Using PBE in VASP 6.6.1, we searched for the biaxial strain in the (0001) plane at which the mean nearest-neighbour distance of LiFe6Ge3Sn (R3m) equalled 2.4717 Å within 0.0005 Å. Calculations were limited to the settings -2.4, -1.6, -0.8 and 0 %.

We began at 0 % and obtained 2.4815 Å. At this stage the value was too high. It is known that stretching a crystal usually moves its atoms apart. The search therefore continued with −0.8 %, and the result was 2.4775 Å. The linear estimate from the last two runs was about −1.96 %. The closest setting available was −1.6 %, and it gave 2.4742 Å. A straight line through the last two runs reached the target at about −2.21 %. The nearest available setting was −2.4 %, which gave 2.4720 Å. This fell within the tolerance, so the search was complete after four runs.